At what share of Al replaced by Cd does LiAlSi (P4/nmm) reach a lattice parameter c of 6.6661 Å, to within 0.0060 Å? Calculations with r2SCAN in the unnamed code answer this. Only the settings 0, 6.25, 12.5 and 25 % are available for runs.

The search begins with a run at 25 %, giving 6.7912 Å. With the first run at the end of the available range and its result too high, the search can only move one way. Next is 12.5 %, which gives 6.7491 Å. Right direction, not far enough: the next run goes on to 0 % and gives 6.6679 Å. The run at 0 % gives 6.6679 Å, which meets the target, so the search ends here after three runs.